### Matching of a target Debye temperature within a set of crystals that contain tin

Calculations with PET-OMat-S in UPET 0.3.1 are used to find, among 14 crystals that contain tin, a crystal whose Debye temperature equals 152 K to within 9 K. Only one candidate is calculated at a time.

The following table lists the volume per atom of the candidates as determined in earlier calculations.

| candidate | structure | volume per atom (Å³) |
|---|---|---|
| Ac2ZnSn | Heusler | 32.337 |
| La3Sn | Cu3Au type | 32.039 |
| Ge5Sn2C | R3m | 23.355 |
| Rb2Sn4Br5Cl5 | Cm | 33.947 |
| InPd2Sn | P4/mmm | 18.561 |
| ZrSn3S8 | R-3m | 24.348 |
| InAuSn3 | Cc | 26.149 |
| Co3CuAg2Sn2 | Pmm2 | 15.257 |
| CuAg2Sn | Pmn2_1 | 17.828 |
| Au3PdSn4 | P2/m | 23.047 |
| CsSnF3 | cubic perovskite | 22.154 |
| Pt2Sn3 | P6_3/mmc | 22.351 |
| FeRu2Sn | Heusler | 15.104 |
| ZrCo2SnH6 | Amm2 | 8.726 |

Earlier results for crystals that contain tin show that those with a larger volume per atom mostly have a lower Debye temperature. This was used to guide the choice of candidates.

The search is started with Rb2Sn4Br5Cl5, which gives 102 K. As the value falls short of the target, a candidate with a smaller volume per atom is chosen, namely La3Sn (32.039 Å³), which yields 183 K. A linear estimate from the two most recent results points to a volume per atom of about 32.769 Å³. The nearest remaining candidate is Ac2ZnSn, with 32.337 Å³, for which 148 K is obtained. This crystal is thus the one sought, and no further candidates were calculated. In total, three runs were made.